# Si (diamond): adjusting pressure to obtain a required lattice parameter a

The aim is to find the pressure at which Si (diamond) attains a lattice parameter a of 5.2984 Å (tolerance 0.0070 Å). Calculations with PET-OMAD-S in UPET are used to answer this. The runs were restricted to 0, 2, 4, 6 and 8 GPa, and no other settings can be evaluated.

The first run, at 0 GPa, gives 5.4337 Å. At this stage the result is too high. It is known that pressure usually shortens the lattice parameters. The search therefore moves to 2 GPa, where the value is 5.3946 Å. On a linear estimate from the last two runs, about 6.9 GPa is required. The run at 6 GPa, closest to this, gives 5.3260 Å. A linear estimate from the last two results places the target near 7.6 GPa. At 8 GPa, the closest setting available, the value is 5.2957 Å. This lies within the tolerance, and the search ends here.